At which biaxial strain in the (0001) plane does WSe2 (P6_3/mmc) have a mean nearest-neighbour distance of 2.525 Å, within 0.002 Å? To find out, we run PBE+D3(BJ) calculations in VASP at several settings. Calculations are available only at -4.5, -3, -1.5 and 0 %, so the answer has to be chosen from among these settings.

At -3 %, the first run gives a value of 2.520 Å. The result up to now is too low. It is known that stretching a crystal usually moves its atoms apart, so the setting should be changed in that sense, and we therefore try -1.5 %, obtaining 2.528 Å. The search therefore stops without success. The results for -3 % and -1.5 %, two neighbouring settings, enclose 2.525 Å, but neither is within the tolerance. We report -1.5 % as the closest, with 2.528 Å, and note that a straight line between the two results reaches the target at about -2.1 %.